Question: at which pressure does the mean nearest-neighbour distance of LaAgO3 (cubic perovskite) reach 2.1888 Å, within 0.0040 Å? The answer is obtained from r2SCAN calculations in VASP 6.6.1. Calculations are available only at 0, 5, 10 and 15 GPa.

The first run, at 5 GPa, gives 2.1776 Å.

It is known that pressure usually brings the atoms closer together. As the value so far is too low, the search continued with 0 GPa. The result was 2.1982 Å.

The target 2.1888 Å lies between the results for 0 GPa and 5 GPa, which are adjacent settings. Neither is within the tolerance. Of the two, 0 GPa is closer (2.1982 Å). A straight line between them gives about 2.3 GPa for the target.